A chosen maximum zone-centre phonon frequency without LO shift sought among crystals of space group P6/mmm that contain oxygen

Calculations with PBEsol in VASP, one candidate at a time, look for a maximum zone-centre phonon frequency without LO shift of 569.3 cm⁻¹ within 10.0 cm⁻¹ among 10 crystals of space group P6/mmm that contain oxygen.

Earlier calculations give the mean nearest-neighbour distance of each candidate:

```
candidate	mean nearest-neighbour distance (Å)
KAl4IO6	1.9995
Sc2O3	2.1119
Lu2O3	2.2068
KBi4IO6	2.3533
KAs4ClO6	2.0696
KAs4BrO6	2.0738
La2O3	2.4390
Y2O3	2.2750
WO3	1.9055
KAs4IO6	2.0830
```

Previous results for crystals of space group P6/mmm that contain oxygen mostly pair a larger mean nearest-neighbour distance with a lower maximum zone-centre phonon frequency without LO shift, and candidates are chosen accordingly.

For Lu2O3, the first candidate, maximum zone-centre phonon frequency without LO shift is 690.8 cm⁻¹.

Above the target, so a larger mean nearest-neighbour distance is tried next. KBi4IO6, at 2.3533 Å, gives 658.4 cm⁻¹.

The value is above the target, so the next candidate has a larger mean nearest-neighbour distance. This is La2O3 (2.4390 Å), which gives 567.2 cm⁻¹.

This crystal is the one looked for, and the search ends here.